The biaxial strain in the (001) plane at which ZrHfNb2O8 (Pmm2) attains a prescribed in-plane stress

The target is an in-plane stress of 5.6 GPa for ZrHfNb2O8 (Pmm2), with a tolerance of 0.5 GPa. The biaxial strain in the (001) plane is varied between runs, each calculated with PW91 in SIESTA. At settings other than -1, -0.5, +0.5 and +1 %, no runs could be done.

At +0.5 %, the first calculation yields 2.6 GPa. It is known that more stretching needs more tensile stress. With the current value too low, the search therefore moves to +1 %, where the result is 5.3 GPa. The result therefore agrees with the target of 5.6 GPa within the tolerance, and no further run is needed.